The task is to find, among 15 crystals that contain hafnium, one with a band gap of 4.8 eV within 0.2 eV. The band gap is calculated with HSEsol in VASP, candidate by candidate. Structures come from an earlier relaxation with r2SCAN.

For guidance, the table gives the mean atomic mass of every candidate, already known.

```
candidate           mean atomic mass (u)
HfSiSe (P4/nmm)                    95.18
ZrHf2GeO8 (Cmmm)                   54.07
Sc2HfGeO7 (Cm)                     41.18
Hf3Si2 (P4/mbm)                   118.33
ZrHfTi6O16 (Pmmm)                  33.87
ZrHfAlN3 (P3m1)                    56.45
ZrHfPb2O6 (P4/mmm)                 78.01
Hf3SnO8 (Amm2)                     65.18
Hf2TiGeO8 (Cm)                     50.46
Hf2SiSnO8 (I-4m2)                  52.65
SrHf2PbO6 (P4/mmm)                 74.78
ZrHfSiO6 (P3m1)                    43.75
HfSiO4 (Imm2)                      45.10
ZrHfSnO6 (P3m1)                    53.82
HfTiSn2S8 (C2/m)                   60.02
```

In earlier results for crystals that contain hafnium, the band gap is mostly smaller where the mean atomic mass is higher. This is used to pick candidates.

We start with Sc2HfGeO7. Its band gap comes out as 6.2 eV. The result is above the target, so the next candidate has a higher mean atomic mass. ZrHfAlN3, at 56.45 u, gives 0.0 eV. The last two results, joined by a straight line, point to a mean atomic mass near 44.63 u. Among those left, HfSiO4 at 45.10 u is closest, and it gives 6.4 eV. A linear estimate from the last two results places the target near a mean atomic mass of 47.94 u. The closest remaining candidate is Hf2TiGeO8, at 50.46 u, which gives 4.7 eV. That matches the target of 4.8 eV, so this crystal is the one sought. The search ends after four runs.